Which of these 8 crystals that contain aluminium comes to a formation energy of -0.21 eV/atom within 0.03 eV/atom? Candidates are taken one at a time, with PET-MAD-S 1.6 calculations in UPET 0.3.1. Values of mean nearest-neighbour distance already calculated for the candidates:

| candidate | structure | mean nearest-neighbour distance (Å) |
|---|---|---|
| KAl2TlF8 | Cmmm | 1.972 |
| AlGaSbP | P3m1 | 2.454 |
| AlB5P5N | P31m | 1.841 |
| Al2In2Se5S | C2 | 2.548 |
| Ti2AlCu | P2_1/m | 2.624 |
| AlW2Mo | Imm2 | 2.670 |
| AlIn2Sb2As | Imm2 | 2.617 |
| ScAlIn2N4 | Cm | 2.008 |

Among crystals that contain aluminium, a larger mean nearest-neighbour distance has mostly gone with a higher formation energy in earlier results. The search uses this as a guide. A first run on AlGaSbP returns a formation energy of -0.30 eV/atom. Too low. Moving to a larger mean nearest-neighbour distance, we try Al2In2Se5S (2.548 Å), which gives -0.79 eV/atom. The rule of thumb fails for Al2In2Se5S, whose result is further off than before. So more than mean nearest-neighbour distance is at work here. Carrying on. Since that is too low, AlW2Mo is run next for its larger mean nearest-neighbour distance (2.670 Å). It gives -0.02 eV/atom. On a straight line through the last two results, the target would lie at a mean nearest-neighbour distance of roughly 2.640 Å. Among the remaining candidates Ti2AlCu comes closest, with 2.624 Å. It gives -0.20 eV/atom. This crystal is the one sought, and the search ends.